The target is a density of states near the Fermi level of 0.758 states/eV per atom, within 0.020 states/eV per atom. The candidates are 10 crystals of space group P4/mmm that contain nickel. Each run uses PBEsol in SIESTA on one candidate. Before these calculations, all structures were relaxed with PBE.

The table below lists the known mean atomic mass of each candidate.

```json
[
  {"candidate": "LaYNi2Se6", "mean atomic mass (u)": 82},
  {"candidate": "Fe2Co2NiPt", "mean atomic mass (u)": 81},
  {"candidate": "MnFeNi2", "mean atomic mass (u)": 57},
  {"candidate": "Ba2CrNiO6", "mean atomic mass (u)": 48},
  {"candidate": "Fe3CoNi2", "mean atomic mass (u)": 57},
  {"candidate": "Al2NiCu", "mean atomic mass (u)": 44},
  {"candidate": "LaYNi2S6", "mean atomic mass (u)": 54},
  {"candidate": "Al2CoNi", "mean atomic mass (u)": 43},
  {"candidate": "LaYNi2O6", "mean atomic mass (u)": 44},
  {"candidate": "Fe2CoNi", "mean atomic mass (u)": 57}
]
```

For crystals of space group P4/mmm that contain nickel, earlier results link mean atomic mass and density of states near the Fermi level. A higher value of one mostly comes with a higher value of the other. The choice of candidates follows this. Candidate 1 is Fe2Co2NiPt, with a density of states near the Fermi level of 0.908 states/eV per atom. This result is too high. A crystal with a lower mean atomic mass is therefore next. This is MnFeNi2, with a mean atomic mass of 57 u. It gives 0.760 states/eV per atom. This is within the tolerance. This crystal is the one sought.